## MgZnO2 (P3m1): matching a target electron affinity by adjusting the thickness of a film with (11-20) faces

We want to find the thickness of a film with (11-20) faces that brings the electron affinity of MgZnO2 (P3m1) to 3.47 eV, give or take 0.02 eV, using WC in SIESTA 5.4.2. Before these calculations, all structures had been relaxed with PBE. Runs can be done at 4.9, 6.6, 8.2 and 9.9 Å, but not at any setting in between or beyond.

A first calculation at 6.6 Å yields 3.30 eV.

We are below the target, and with only one run we cannot say which way to go. Trying 9.9 Å gives 3.46 eV. This lies within the tolerance, and we stop here after two runs.